## Setting the volume per atom of Zr2HfNbO8 (P-4m2) by adjusting the biaxial strain in the (110) plane

The volume per atom of Zr2HfNbO8 (P-4m2) depends on the biaxial strain in the (110) plane, and the task is to find the setting at which it equals 11.102 Å³ within 0.050 Å³. All calculations use PBEsol in Quantum ESPRESSO. It should be kept in mind that the runs are restricted to the settings -3, -1.5, 0, +1.5 and +3 %.

As a starting point, a run at 0 % yields 10.824 Å³.

Stretching a crystal usually gives it more volume, as is known from physics. With the current value too low, this fixes the side on which the next setting lies, and +3 % was therefore run. Its result was 11.312 Å³.

The last two runs define a straight line that crosses the target at about +1.7 %. Of the available settings, +1.5 % is closest, and it yields 11.069 Å³.

This is close enough to the target to end the search, which took three runs in total.